Finding the biaxial strain in the (0001) plane that gives MoS2 (R3m) a chosen density

This search uses PET-MAD-S 1.6+D3(BJ) in UPET to find the biaxial strain in the (0001) plane at which MoS2 (R3m) reaches a density of 5.24 g/cm³ within 0.01 g/cm³. Runs were not possible at arbitrary settings. We could use -3, -2, -1 and 0 % and no others.

The first run, at 0 %, gives 4.98 g/cm³. The result so far is too low. Since stretching a crystal usually lowers its density, the next setting should lie on the side that corrects this, so we ran −1 %, which gave 5.07 g/cm³. Assuming the result changes linearly through the last two runs, the target lies at about −2.9 %. Using the nearest possible setting, −3 %, we obtain 5.24 g/cm³. This meets the target within the tolerance, and the search stops here. All together, three runs were made.